At which strain along [110] under uniaxial stress does the volume per atom of GaP (zinc blende) reach 20.58 Å³, within 0.02 Å³? Calculations with PBE+D3 in VASP 6.6.1 answer this. Only the settings -2, -1, 0, +1 and +2 % are available for a run, and the search stays within them.

Starting at 0 %, we find 20.46 Å³. The current result is too low. Since stretching a crystal usually gives it more volume, the next run moves to +2 %, which gives 20.68 Å³. A linear estimate from the last two runs puts the target near +1.1 %. We run the nearest available setting, +1 %, and obtain 20.57 Å³. The search ends here, since the result matches 20.58 Å³ within the tolerance.